## The electron affinity of films with (11-20) faces that contain selenium and the choice of one crystal to match a target

Out of 10 films with (11-20) faces that contain selenium, the aim was to find one with an electron affinity of 3.07 eV, allowing 0.03 eV. Candidates were calculated one after another with HSE06@PBE in GPAW. Before these calculations, the crystal structures had been relaxed with r2SCAN. From earlier calculations, the band gap was available for all candidates, as shown here.

\begin{tabular}{lrrr}
\hline
candidate & crystal structure & film & band gap (eV) \\
\hline
MgCdSeS(11-20) & P3m1 & 4.2 Å & 3.700 \\
GeSn2Te2Se(11-20) & P3m1 & 4.3 Å & 1.361 \\
MgHgTeSe(11-20) & R3m & 4.4 Å & 2.824 \\
Mg4Se3S(11-20) & P-6m2 & 6.7 Å & 3.200 \\
MgSe(11-20) & wurtzite & 10.6 Å & 3.731 \\
MgHgSe2(11-20) & R3m & 6.4 Å & 2.227 \\
MgCdSe2(11-20) & R3m & 10.8 Å & 2.668 \\
Pb3Se2S(11-20) & P-3m1 & 8.5 Å & 1.748 \\
CdPbSeS(11-20) & R3m & 4.0 Å & 2.505 \\
SnPb2Te2Se(11-20) & P-3m1 & 8.9 Å & 1.169 \\
\hline
\end{tabular}

Earlier data on films with (11-20) faces that contain selenium showed a larger band gap mostly paired with a smaller electron affinity. The next candidate was chosen with this in mind.

A first run was made for SnPb2Te2Se(11-20), giving 3.65 eV.

Being too high, the result led to the choice of MgCdSe2(11-20), a crystal with a larger band gap of 2.668 eV, which yielded 3.81 eV.

For MgCdSe2(11-20), the result went the wrong way despite the rule of thumb. Clearly band gap was not all that mattered, and the search continued. Since the last result was too high, a candidate with a larger band gap was taken. For MgSe(11-20) (3.731 eV), 3.09 eV was obtained.

This crystal fell within the tolerance, so the search was complete after three runs.